**The pressure at which KCdF3 (cubic perovskite) attains a prescribed minimum direct gap**

This section determines, by calculation with GLLB-SC in GPAW 26.7.0, the pressure that gives KCdF3 (cubic perovskite) a minimum direct gap of 8.23 eV to within 0.04 eV. The crystal structures had previously been relaxed with r2SCAN. At settings other than 0, 3, 6 and 12 GPa, no runs could be done.

At 0 GPa, the first calculation yields 8.00 eV. At the outermost setting the first result falls short of the target. The remaining candidates all lie on one side of it, so 3 GPa follows, with the result 8.20 eV. Since this value satisfies the tolerance, the search terminates after two runs.